The question here is at which thickness of a film with (110) faces the mean nearest-neighbour distance of CdS (zinc blende) reaches 2.5091 Å, to within 0.0030 Å. We answer it with PET-OMat-S calculations in UPET 0.3.1. Runs were not possible at arbitrary settings. We could use 4.1, 8.3, 12.4 and 16.5 Å and no others.

Our first calculation is at 4.1 Å. The result is 2.4827 Å. With the starting setting at one extreme and its result too low, the remaining options all lay in one direction. Following that direction, 8.3 Å was run next and gave 2.5079 Å. The value is within the tolerance, which completes the search after two runs.